## Finding the biaxial strain in its plane at which TiSnTeSe2S (single layer) reaches a target ionisation energy

Find the biaxial strain in its plane at which TiSnTeSe2S (single layer) has an ionisation energy of 5.906 eV, within 0.005 eV. The runs use rSCAN in VASP 6.6.1. The structures had been relaxed beforehand with a different method, PBE. We may compute the crystal at 0, +0.5, +1 and +2 % and at no other setting.

At 0 %, the first run gives 5.821 eV. Too low already at the end setting: this leaves only the settings on one side. Trying +0.5 % next gives 5.866 eV. The last two runs, joined by a straight line, meet the target at about +0.94 %. At +1 %, the nearest setting, the result is 5.905 eV. This matches 5.906 eV within the tolerance, which ends the search.